# Determination of the strain along [110] under uniaxial stress at which ZrO2 (P4_2/nmc) attains a target band gap

The aim was to find the strain along [110] under uniaxial stress for which the band gap of ZrO2 (P4_2/nmc) equals 3.972 eV to within 0.009 eV. To this end, PBE calculations were run with FLEUR MaX-R8.1. The accessible settings are restricted to -0.5, 0, +0.5 and +1 %, and no runs are possible at any other value.

The starting point was 0 %, for which 4.031 eV was found. The first value lies above the target. To establish which way to proceed, a second run was carried out at −0.5 %. The result was 4.061 eV. A linear estimate from the two most recent runs gives about +0.98 %. Since +1 % is the nearest available setting, it was used. The result was 3.947 eV. Drawing a straight line through the last two points yields about +0.67 % for the target. The next run was therefore performed at +0.5 %, giving 3.992 eV. Between +0.5 % and +1 %, which are neighbours among the available settings, the target of 3.972 eV is passed, but neither of their results falls within the tolerance. The result closest to the target is that of +0.5 %, with 3.992 eV. By a straight line between the two results, the target would be reached at about +0.72 %.